This search covers 10 point defects in crystals that contain antimony. The target change in volume per atom is 0.90 %, with a tolerance of 0.20 %. One candidate at a time is calculated with PBE, using VASP.

We already have the distance to the site's neighbours of each candidate from earlier calculations. The values are as follows.

```
candidate	crystal structure	defect	mean distance to neighbours (Å)
YPtSb	half-Heusler	Sn-doped, cell of 24 atoms	2.858
Nb2BiSbS4	P-3m1	Br-doped, cell of 32 atoms	2.659
Cu2BiSb	P-6m2	12.5% Cd, −2% biaxial strain in the (0001) plane	2.759
Ga3In3SbAs5	Pm	Mg-doped, cell of 24 atoms	2.613
InAlSb2	P-4m2	Ge-doped, cell of 32 atoms	2.590
GaIn2Sb3	Pm	25% Pb	3.014
InSb	Cmc2_1	25% Ti, +3.6% biaxial strain in the (11-20) plane	2.809
Ga5Sb2As2P	Imm2	20% Pb	2.934
LaCuSbO	P4/nmm	12.5% Ge	2.414
Cu2Sb	P4/nmm	Fe-doped, cell of 24 atoms	2.712
```

Among point defects in crystals that contain antimony, a larger distance to the site's neighbours mostly goes with a larger change in volume per atom. Earlier results show this. We use it to choose the next candidate.

The search begins with LaCuSbO with 12.5% Ge, which gives -2.45 %.

The value lies below the target. So the next candidate should have a larger distance to the site's neighbours. We take Mg-doped Ga3In3SbAs5, whose distance to the site's neighbours is 2.613 Å. The result is 0.92 %.

The result lies within the tolerance. So this is the crystal sought.